The density of CrB (Cmcm) should reach 6.23 g/cm³ within 0.01 g/cm³. The strain along [010] under uniaxial stress is varied to find the point. Method: PET-OMat-S, program: UPET 0.3.1. The choice is limited to -2, -1, 0, +1 and +2 %. Runs at other settings are not possible.

Run 1, at -1 %: 6.29 g/cm³.

Stretching a crystal usually lowers its density. The value so far is too high. So 0 % is tried next. It gives 6.26 g/cm³.

Drawing a straight line through the two latest runs points to about +1.0 %. So the next run is at +1 %, which gives 6.23 g/cm³.

This lies within the tolerance. The search ends.